For GaN (P4_2/mnm), the share of Ga replaced by Al was sought at which the calculated maximum zone-centre vibration frequency equals 783.48 cm⁻¹ within 4.00 cm⁻¹. All runs used PBEsol in VASP 6.6.1. Runs are restricted to 0, 25, 50, 75 and 100 %.

Starting at 25 %, the calculation yields 745.63 cm⁻¹. This is below the target, and since a single run does not show which direction to take, a second run follows at 75 %, giving 783.54 cm⁻¹. Since this is within the tolerance, no further runs are needed, and the search is complete after two runs.